The change in volume per atom across yttrium-doped crystals and the search for a target value

We have 16 yttrium-doped crystals. We want one with a change in volume per atom of −1.788 %, give or take 0.400 %. Each candidate is calculated in turn with PBEsol in VASP. Earlier calculations give the distance to the site's neighbours of each candidate. The table lists these values.

```
candidate  crystal structure                                                             defect  mean distance to neighbours (Å)
ZrCdO3                   R3c                                          Y-doped, cell of 30 atoms                           2.2442
ScP                rock salt                                          Y-doped, cell of 32 atoms                           2.7013
BaMn2As2              I4/mmm                                          Y-doped, cell of 25 atoms                           3.6072
SrH2                fluorite                                          Y-doped, cell of 48 atoms                           2.2770
HfO2                  P2_1/c                                          Y-doped, cell of 24 atoms                           2.2565
KLaSiS4               P2_1/m                                          Y-doped, cell of 28 atoms                           2.7804
CdO                 wurtzite  Y-doped, −1% biaxial strain in the (0001) plane, cell of 36 atoms                           2.1409
Sc3Al2N5                C2/m                                          Y-doped, cell of 30 atoms                           2.2855
LaCuO2                  R-3m                                          Y-doped, cell of 32 atoms                           2.3058
Ba2H3NO6               P-62m                                          Y-doped, cell of 24 atoms                           2.5863
BaH2                    Pnma                                          Y-doped, cell of 24 atoms                           2.3200
Sc2O3                   R-3c                                          Y-doped, cell of 40 atoms                           2.2396
LiLaSb2               P4/nmm                                          Y-doped, cell of 32 atoms                           3.3661
CaSi2                   R-3m                                          Y-doped, cell of 36 atoms                           3.0254
Sc3GaInN5                 Cm                                          Y-doped, cell of 30 atoms                           2.3106
ZrHf3O8                 Pmm2                                          Y-doped, cell of 24 atoms                           2.2384
```

For yttrium-doped crystals, distance to the site's neighbours and change in volume per atom tend to move in opposite directions. A larger distance to the site's neighbours mostly means a smaller change in volume per atom. This trend steers the search.

We start with Y-doped BaH2. The result is −6.616 %. Too low. The next choice is Y-doped CdO, whose distance to the site's neighbours is smaller, at 2.1409 Å. Its result is 0.433 %. Linear estimate from the last two results: distance to the site's neighbours about 2.1973 Å. Closest remaining candidate Y-doped ZrHf3O8 (2.2384 Å) gives 2.487 %. The rule of thumb does not hold for Y-doped ZrHf3O8. Its result moved away from the target. Clearly, the distance to the site's neighbours is not the only factor. We are above the target. We pick a crystal with a larger distance to the site's neighbours. That is Y-doped LaCuO2, with 2.3058 Å, and it gives −1.885 %. The target was −1.788 %. This crystal meets it, so the search stops here.